Target: a mean nearest-neighbour distance of 1.9156 Å for SrWO4 (I4_1/a), to within 0.0010 Å. Variable: pressure. Calculations: PBE, the unnamed code. Calculations are available only at 0, 2, 4, 6 and 8 GPa.

The first run, at 0 GPa, gives 1.9338 Å. It is known that pressure usually brings the atoms closer together. As the value so far is too high, the search continued with 2 GPa. The result was 1.9268 Å. By a linear estimate from the two latest runs, the target lies at about 5.2 GPa. The run is made at 6 GPa, the nearest possible setting, and gives 1.9153 Å. This satisfies the tolerance for the target value 1.9156 Å, and the search ends after three runs.